Setting the lattice parameter c of Cs2CdSnBr5Cl (Amm2) by varying the pressure

We look for the pressure that brings the lattice parameter c of Cs2CdSnBr5Cl (Amm2) to 10.473 Å, allowing a tolerance of 0.020 Å. The calculations use PBEsol in VASP 6.6.1. Calculations are available only at 0, 2, 4 and 6 GPa, so the answer has to be one of these settings.

The search opens with a run at 0 GPa, which gives 10.930 Å. The value so far is too high. Since pressure usually shortens the lattice parameters, the next setting to try is 2 GPa, which gives 10.710 Å.

A straight line through the last two runs reaches the target at about 4.2 GPa. The nearest available setting is 4 GPa, which gives 10.543 Å. We are closer but not there yet. Going further, to 6 GPa, yields 10.429 Å. So the search ends without a match. Between 4 GPa and 6 GPa the result passes through 10.473 Å, but neither setting lands within the tolerance. The nearer is 6 GPa (10.429 Å). Interpolating linearly, the target would be met at about 5.2 GPa.